Finding a specified mean nearest-neighbour distance among crystals that contain rhenium

Which of 13 crystals that contain rhenium has a mean nearest-neighbour distance of 2.7509 Å, within 0.0400 Å? We answer this by calculating one candidate at a time with PBEsol in VASP 6.6.1.

For every candidate, the mean atomic mass is known beforehand. It is given in the following table.

```
candidate	structure	mean atomic mass (u)
Na5ReO6	C2/m	33
Hf2TaNbRe2	C2/m	167
MgRe4O8	R-3m	69
RuRe	CsCl type	144
TaReTe2S2	Imm2	114
Sr2VReO6	Fm-3m	51
AgRe2	Fmmm	160
Co5Re3	Pmm2	107
Re3Mo	P-6m2	164
ReW2O9	Cmmm	58
GaCo2Re	Heusler	93
LuRe6Sn6	P6/mmm	154
ReMoO6	P4/mbm	47
```

Earlier results for crystals that contain rhenium show that those with a higher mean atomic mass mostly have a larger mean nearest-neighbour distance. This guides the choice of the next candidate.

For Na5ReO6, the first candidate, the mean nearest-neighbour distance is 2.0763 Å.

That is too low, so a crystal with a higher mean atomic mass is next: RuRe, with a mean atomic mass of 144 u. It gives 2.6447 Å.

Linear estimate from the last two points: a mean atomic mass of about 165 u. The closest remaining candidate is Re3Mo, at 164 u, and it yields 2.7259 Å.

Hence this crystal is the one we set out to find, and the search ends.